We ask at which pressure the minimum direct gap of SiO2 (P3_121) reaches 8.14 eV within 0.04 eV, and answer this with HSE06@PBE calculations in GPAW. The structures come from a prior relaxation with PBE. We compute this quantity only at 0, 5, 10 and 20 GPa.

We start at 0 GPa and obtain 7.84 eV.

The search starts at one end of the range, where the value turns out too low. The remaining settings all lie on one side, and the run with 5 GPa returns 8.12 eV.

With this value inside the tolerance around the target of 8.14 eV, the search concludes.